The question is which of 9 crystals that contain titanium reaches an elastic constant C33 of 254 GPa, within 10 GPa. Each candidate is calculated in turn, with PBEsol in the unnamed code.

Table: formation energy for each candidate, from earlier calculations.

\begin{tabular}{lrr}
\hline
candidate & structure & formation energy (eV/atom) \\
\hline
TiGa2Ag & P-6m2 & -0.244 \\
TiInN2 & P4/mmm & -0.547 \\
Ti3Nb3SiGe2 & P-62m & -0.666 \\
ZrTiCo2Bi2 & P-4m2 & -0.411 \\
TiTaNbAl5 & P4/mmm & -0.340 \\
Ti3Mo3C2N4 & P-3m1 & -0.710 \\
HfTiCO & P4/mmm & -1.729 \\
ZrTiGe & P4/nmm & -0.507 \\
Ti3Al2Mo & P-3m1 & -0.382 \\
\hline
\end{tabular}

The choice uses a trend seen before in crystals that contain titanium. Crystals of this kind with a higher formation energy mostly have a lower elastic constant C33.

Run 1 is for TiInN2. It gives 289 GPa. Too high. So the next candidate has a higher formation energy. This is ZrTiCo2Bi2, at -0.411 eV/atom. Result: 255 GPa. This is the crystal we were looking for. No further candidate is needed.